The task was to find the pressure that brought the mean nearest-neighbour distance of ZrCr3N4 (Cmmm) to 2.07 Å, within 0.01 Å. Each run was a CHGNet 0.3.0 calculation done in the chgnet package. We restricted ourselves to 0, 3, 6 and 9 GPa, because no calculations could be carried out at any other setting.

We started at 0 GPa and got 2.09 Å.

At this point the value was too high. We knew that pressure usually brings the atoms closer together, so we chose 3 GPa as the next setting, on the side that this pointed to. It gave 2.07 Å. This met the target of 2.07 Å within the tolerance, so we stopped.